### Sheets that contain selenium: locating a target interlayer binding energy

Calculations with LDA in VASP, done one candidate at a time, are used to find which of 11 sheets that contain selenium has an interlayer binding energy of 0.27 J/m² within 0.01 J/m².

From earlier calculations, the layer spacing of every candidate is already known:

```
candidate                              form  layer spacing (Å)
PbSe             parallel, Pb over a hollow              3.962
WSeS           turned 180°, S over a hollow              6.381
PtSe2      turned 180°, Se over a deeper Se              5.235
GaSe                turned 180°, Se over Se              8.546
Sb2TeSe2            turned 180°, Se over Se             10.575
WSe2          turned 180°, Se over a hollow              6.575
MoSe2                  parallel, Se over Se              7.122
NbSe2               turned 180°, Se over Nb              6.310
NbSeS                   parallel, Se over S              6.543
Bi2Te2Se               parallel, Te over Te              9.765
ZrSeS                  parallel, Se over Zr              6.010
```

Earlier results for sheets that contain selenium show that those with a larger layer spacing mostly have a lower interlayer binding energy. This guides the choice among the candidates.

1. WSe2 comes first. Its interlayer binding energy is 0.15 J/m².
2. The value is below the target. A candidate with a smaller layer spacing, PbSe at 3.962 Å, gives 0.31 J/m².
3. On a straight line through the previous two results, the target falls at a layer spacing of about 4.615 Å. Next is PtSe2 (5.235 Å), giving 0.27 J/m².

This crystal matches the target of 0.27 J/m² and is the one that was looked for. The search ends after three runs.